For CoNi4Si10 (R-3m), the strain along [0001] under uniaxial stress is adjusted until the calculated mean nearest-neighbour distance lies within 0.0008 Å of 2.2903 Å. All runs use LDA in CP2K. The set of permitted settings is restricted to -1, 0, +1 and +2 %.

Starting at 0 %, the result is 2.2815 Å. It is known that stretching a crystal usually moves its atoms apart. With the present value too low, the next run uses +2 % and gives 2.2908 Å. With this result the target of 2.2903 Å is reached within the tolerance, and the search stops.